### Finding a target band gap among crystals of three elements

Candidates come from a set of 12 crystals of three elements, and PBEsol+D3 calculations in GPAW give the band gap of each in turn until one reaches 1.716 eV, within 0.100 eV. Before these calculations, we relax all crystal structures with r2SCAN. The following table gives the mean atomic mass of the candidates, known before the search.

| candidate | structure | mean atomic mass (u) |
|---|---|---|
| Mg2InTl | F-43m | 92.0 |
| Mg5ZnS6 | C2/m | 31.6 |
| Al2CdS4 | I-4 | 42.1 |
| ZnSnO3 | R32 | 46.4 |
| AlGa2N3 | Imm2 | 34.7 |
| Na2HgO2 | I4/mmm | 55.7 |
| Ca2CuO3 | Immm | 31.9 |
| BaGa3Cu | I4mm | 82.0 |
| Al2GaN3 | P-3m1 | 27.6 |
| Na2HgS2 | I4/mmm | 62.1 |
| In2SbP | R3m | 95.6 |
| Na2HgSe2 | I4/mmm | 80.9 |

The search draws on earlier results for crystals of three elements, which show that a higher mean atomic mass mostly comes with a smaller band gap. First, we calculate BaGa3Cu and obtain 0.000 eV. This is too low, so the next candidate has a lower mean atomic mass: Al2CdS4, at 42.1 u. It gives 2.676 eV. We next calculate Na2HgO2, whose mean atomic mass of 55.7 u lies nearest to the estimate of about 56.4 u from a straight line through the last two results. It gives 1.694 eV. This crystal matches the target of 1.716 eV, so no further candidate is needed.